### Searching over the pressure for a wanted minimum direct gap in WS2 (P6_3/mmc)

The aim is to find the pressure at which WS2 (P6_3/mmc) has a minimum direct gap of 1.86 eV, to within 0.01 eV. The runs use rev-vdW-DF2 in Quantum ESPRESSO. Keep in mind that runs are restricted to 0, 2, 4 and 6 GPa.

Run one is at 0 GPa and yields 1.79 eV. Too low on the first run, at the edge of the range. Only one direction is left to search. With 4 GPa, the result is 1.87 eV. That is within the tolerance, so the search stops here.